**Share of C replaced by Ge required for a given Poisson's ratio in C (diamond)**

The aim is the share of C replaced by Ge giving C (diamond) a Poisson's ratio of 0.22, within 0.01, found by GFN1-xTB calculations in tblite 0.8.0. The runs are restricted to 0, 25, 62.5 and 100 %.

Run one, at 100 %, gives 0.30. A value above the target at the outermost setting leaves settings on one side only. The next, 25 %, yields 0.22. As this lies within the tolerance, no further runs are needed. The search took two runs.